For Al2S3 (P6_1), the task is to tune the biaxial strain in the (0001) plane until the volume per atom is 22.2 Å³ to within 0.1 Å³. The calculations were done with PBE in ABINIT 10.8.3. The calculations can only be done at -1, 0, +1 and +2 %. Any answer has to come from that set.

I started at 0 % and got 21.9 Å³. As the value is too low and stretching a crystal usually gives it more volume, the search shifts to +2 %. That run gave 22.5 Å³. A straight line through the last two runs hits the target at about +1.0 %. The nearest setting available is +1 %, which gives 22.2 Å³. That sits within the tolerance of the target, so no further runs are needed. Total: three runs.